The goal is a volume per atom of 26.50 Å³ for GaSbTeS2 (Imm2), with a tolerance of 0.20 Å³. We vary the pressure and calculate each case with r2SCAN in GPAW. The available settings are limited to 0, 1, 2, 3 and 4 GPa. Other settings cannot be computed.

The search begins at 0 GPa, and this run gives 30.87 Å³. Here the result is too high. Since pressure lowers the volume per atom, we can tell where to look rather than guess. The next run uses 2 GPa, and it yields 28.25 Å³.

A linear estimate from the last two runs puts the target at about 3.3 GPa. The closest setting we can use is 3 GPa, and it gives 27.30 Å³. The last two runs define a straight line. It meets the target at about 3.8 GPa, so we take the nearest setting, 4 GPa. The result is 26.52 Å³. We are now within the tolerance, and the search is complete.